**Finding the pressure that gives CF4 (C2/c) the wanted band gap**

Here's the question: at which pressure does the band gap of CF4 (C2/c) reach 16.56 eV, to within 0.01 eV? We answer it with LMBJ calculations in VASP 6.6.1. One thing to keep in mind is that the structures were relaxed beforehand with a different method, HSE06+D3. Our options for the calculation are 0, 0.5, 1 and 1.5 GPa. Any answer has to be one of these.

The first run, at 0 GPa, gives 16.59 eV. Look at where we started: an end of the range, and the value was already too high. Only one direction is left, so we go to 0.5 GPa, which gives 16.56 eV. That is within the tolerance, so we stop.